Rh (fcc): solving for the pressure that yields a given mean nearest-neighbour distance

This search looks for the pressure that brings the mean nearest-neighbour distance of Rh (fcc) to 2.678 Å within 0.001 Å, using LAMMPS 22 Jul 2025 with MEAM. Calculations are possible at 0, 2, 4, 6 and 8 GPa, and at no other settings.

The first run, at 0 GPa, gives 2.687 Å. We know that pressure usually brings the atoms closer together. With the current value too high, the workflow steps to 2 GPa and obtains 2.680 Å. The direction is right and the step was too short. Going on to 4 GPa, we get 2.674 Å. The search ends without a match. The target 2.678 Å lies between the results for 2 GPa and 4 GPa, which are neighbouring settings, but neither result is within the tolerance. The closest is 2 GPa, with 2.680 Å. A straight line between the two results reaches the target at about 2.7 GPa.

The runs described above are collected below in the order they were made.

<table>
<tr><th>pressure (GPa)</th><th>mean nearest-neighbour distance (Å)</th></tr>
<tr><td>0</td><td>2.687</td></tr>
<tr><td>2</td><td>2.680</td></tr>
<tr><td>4</td><td>2.674</td></tr>
</table>